The task is to find the biaxial strain in the (001) plane at which BeAg2SnSe4 (I-42m) has a mean nearest-neighbour distance of 2.3935 Å, within 0.0010 Å. The runs use PET-MAD-S 1.6 in UPET. The calculations can be done at -1, 0, +1 and +2 % and at no other setting.

The first run is at +1 %. It gives 2.4041 Å.

Because stretching a crystal usually moves its atoms apart and the current value is too high, the next setting to try is 0 %. This yields 2.3968 Å.

The last step went the right way but not far enough. The next run is at -1 %, further on. It gives 2.3900 Å.

Neighbouring settings -1 % and 0 % bracket the target 2.3935 Å. Both results miss the tolerance. So no available setting works. The nearest result belongs to 0 %: 2.3968 Å. Interpolating linearly gives about -0.5 %.